Identification of a crystal with a prescribed longitudinal speed of sound among crystals of space group P-43m

Which of 13 crystals of space group P-43m has a longitudinal speed of sound of 3.8 km/s, within 0.1 km/s, is examined here with PBEsol in VASP, the longitudinal speed of sound being calculated for one candidate at a time.

As a starting point, the volume per atom of each candidate, as determined in earlier calculations, is shown below.

| candidate | volume per atom (Å³) |
|---|---|
| Ga4As3P | 22.0 |
| Al4Sb3As | 27.6 |
| In3BSb4 | 29.8 |
| Li4Mg4As3P | 19.0 |
| Zn4SeS3 | 20.0 |
| Be4TeSe3 | 18.2 |
| MgMn3Te4 | 31.3 |
| GaB3As4 | 15.7 |
| Rb4SnS4 | 33.0 |
| Li4Zn4PN3 | 11.0 |
| ZrHf3Ni4Sn4 | 18.4 |
| TaAu3S4 | 25.2 |
| Ga4PN3 | 13.3 |

Earlier results indicate that, within crystals of space group P-43m, the longitudinal speed of sound mostly falls as the volume per atom rises: those with a larger volume per atom have a lower longitudinal speed of sound. The search was directed on this basis. The first crystal examined is Ga4PN3, and its longitudinal speed of sound is 6.8 km/s. The result lies above the target. Accordingly, In3BSb4, whose volume per atom of 29.8 Å³ is larger, is calculated next and gives 3.8 km/s. This crystal is therefore the one that was sought, and the search was concluded after two runs.